The task is to find, among 10 crystals that contain aluminium, one whose effective hole mass is 0.22 mₑ to within 0.04 mₑ. Each candidate is calculated in turn with PW91 in GPAW 26.7.0. Keep in mind that the structures were not relaxed with the same method: the relaxation was done with PBEsol. For each candidate, the band gap is known from previous calculations. We list these values first.

```
candidate     structure  band gap (eV)
LaYAl2O6            R32            4.6
Al3InSn2O8           Cm            1.3
GaAl3N4              Cm            3.6
Al2SbAs            C222            1.2
Al4Ga2Sb3As3         Pm            0.5
Sc2Al2GaInN6         P1            2.1
AlGaIn2O6            R3            2.2
Al2GaInSbAs3       Amm2            0.5
Al5GaN6            P31m            3.8
Al2In4As5P           Cm            0.4
```

The search is guided by a trend seen in earlier results for crystals that contain aluminium, where a larger band gap mostly goes with a larger effective hole mass.

1. We start with Al2In4As5P. Its effective hole mass is 0.09 mₑ.
2. Since we are below the target, we move to a larger band gap. The candidate is Al2GaInSbAs3 (0.5 eV), and it gives 0.12 mₑ.
3. The result is below the target, so the next candidate should have a larger band gap. We take Al2SbAs, whose band gap is 1.2 eV, and get 0.21 mₑ.

So this crystal fits the target within the tolerance, and we stop here.